At what biaxial strain in the (0001) plane is the in-plane stress of La2ScAlO6 (R-3) equal to −8.0 GPa, within 0.8 GPa? PBEsol calculations in VASP give the answer. The search is limited to -2, -1, +1 and +2 %, as runs at other settings are not possible.

A run at +1 % yields 3.7 GPa. The current value is too high. It is known that more stretching needs more tensile stress. This points to −2 %, and the run there gives −7.8 GPa. Close enough to the target. Search finished after two runs.